Goal: the biaxial strain in the (10-10) plane at which FeNiPdPt (R3m) has an in-plane stress of -2.65 GPa, within 0.50 GPa. Calculations with EAM in LAMMPS 22 Jul 2025. Only -2, -1, +1 and +2 % are available as settings.

At +1 % the result is 2.25 GPa. More stretching needs more tensile stress. With the value too high, this points to -1 %, which gives -2.47 GPa. The target of -2.65 GPa is met within tolerance, so the search stops here.